A screen of crystals that contain tin by Debye temperature

The runs below search 13 crystals that contain tin for one whose Debye temperature is 443 K, allowing 10 K either way. Each run covers one candidate and uses PBEsol in VASP 6.6.1. Listed below is the volume per atom for each candidate, known from calculations carried out earlier.

```
candidate      structure  volume per atom (Å³)
ZrHfNi2Sn2         P-4m2                 18.48
YCu2Sn           Heusler                 17.46
Si5Sn               P3m1                 22.18
Mg6SiGeSn           Imm2                 22.64
CaAl2SnO6            R-3                 12.41
SiGeSn2O8          I-4m2                 11.11
SnF2            fluorite                 16.23
Pd6SnPb            Fm-3m                 16.08
Mg2HfSnO6             R3                 11.35
Be2SiSnSb2As2         P1                 23.00
SnSiO4            C222_1                 16.24
Ce2SnO6            P-3m1                 12.47
Li2CdSnS4          I-42m                 22.23
```

Within crystals that contain tin, previous results show an opposite trend between the two properties: as the volume per atom increases, the Debye temperature mostly decreases. The next candidate is chosen with this in mind.

The first candidate is Pd6SnPb, and its Debye temperature comes out as 293 K.

The last result is too low, so a crystal with a smaller volume per atom is next: SiGeSn2O8, whose volume per atom is 11.11 Å³. It gives 559 K.

Drawing a straight line through the last two points gives a volume per atom of roughly 13.28 Å³ for the target, and the nearest remaining candidate, Ce2SnO6 (12.47 Å³), yields 445 K.

The search stops here, since this crystal is the one that was looked for.